A screen of crystals that contain titanium by formation energy

Which of 13 crystals that contain titanium has a formation energy of -0.92 eV/atom, within 0.10 eV/atom? The formation energy is calculated with PBEsol in SIESTA, one candidate at a time.

The following table gives the known mean atomic mass of every candidate.

| candidate | mean atomic mass (u) |
|---|---|
| La2TiPbO6 (P4/mmm) | 62.89 |
| TiAlAg2 (P4/mmm) | 72.65 |
| Ba2TiMoO6 (Fm-3m) | 51.45 |
| TiAlN2 (P-4m2) | 25.72 |
| Cs2TiPCl (P-6m2) | 76.02 |
| TiTaW2Si4 (Pmm2) | 88.60 |
| TiWN2 (P-3m1) | 64.93 |
| Ti2NiWSi4 (Pm) | 56.33 |
| TiRuS4 (Cmmm) | 46.20 |
| Ti2O3 (R-3c) | 28.75 |
| Zr2HfTiO8 (Amm2) | 44.73 |
| Hf2TiNbO8 (Pmmm) | 52.15 |
| Ti2WSiO8 (Pm) | 36.30 |

Within crystals that contain titanium, the formation energy has mostly been higher where the mean atomic mass is higher, according to earlier results. This rule, limited to crystals that contain titanium, steers the choice of candidates.

First calculated is TiTaW2Si4, and the result is -0.29 eV/atom. Since the result lies above the target, we turn to a crystal with a lower mean atomic mass. This is Cs2TiPCl, at 76.02 u, and it gives -0.91 eV/atom. The search ends with this crystal, after two runs.